At which biaxial strain in the (0001) plane does the minimum direct gap of ZnSnO3 (R-3) reach 1.091 eV, within 0.007 eV? Calculations with PBE in CP2K answer this. Only the settings 0, +0.5, +1 and +1.5 % are available for calculation.

The search opens at 0 % with a result of 1.181 eV. No setting lies past the first one, and that first run gives a value that is too high. The search therefore turns to the remaining side and tries +1 %, which produces 1.088 eV. This result lies close enough to the target of 1.091 eV, and the search ends after two runs. Exactly 1.091 eV would come, by interpolation between the runs, at about +0.968 %.